## Finding the pressure that gives PbTiO3 (P4mm) a chosen longitudinal speed of sound

The question is: what pressure brings the longitudinal speed of sound of PbTiO3 (P4mm) to 6.123 km/s, to within 0.090 km/s? The calculations use PBEsol in Quantum ESPRESSO 7.5. For this question, the set of allowed settings is fixed: 0, 4, 8 and 12 GPa.

Run 1 is at 0 GPa and gives 4.300 km/s. The result of the first run, made at the edge of the range of settings, was below the target. This leaves settings on one side only. Of these, 8 GPa is run next, with the result 5.790 km/s. The last step went the right way but not far enough. The next run is further on, at 12 GPa. It gives 6.142 km/s. The value is close enough to the target of 6.123 km/s, so no further run is needed.

For reference, the runs described so far are given below in the order of calculation.

<table>
<tr><th>pressure (GPa)</th><th>longitudinal speed of sound (km/s)</th></tr>
<tr><td>0</td><td>4.300</td></tr>
<tr><td>8</td><td>5.790</td></tr>
<tr><td>12</td><td>6.142</td></tr>
</table>